The task is to find which of 9 crystals of space group P6_3/m has a transverse speed of sound of 6.2 km/s, within 0.1 km/s. The transverse speed of sound is calculated for one candidate at a time, with PET-MAD-S 1.6 in UPET.

The table shows the volume per atom for each candidate. These values were obtained in earlier calculations.

```
candidate  volume per atom (Å³)
Sc3Ru2                     19.8
Ti3S4                      18.8
Ti4Al3                     16.4
Sn3P4                      29.7
Hf3Ru2                     19.5
Nb3Se4                     22.1
Nb3S4                      19.6
Si3N4                      10.4
Sn3N4                      16.8
```

For crystals of space group P6_3/m, earlier results link volume per atom and transverse speed of sound. A higher value of one mostly comes with a lower value of the other. The choice of candidates follows this.

Candidate 1 is Sc3Ru2, with a transverse speed of sound of 2.3 km/s.

The value is below the target. The next candidate should have a smaller volume per atom. Si3N4 has 10.4 Å³, and it gives 6.2 km/s.

This is within the tolerance. This crystal is the one sought.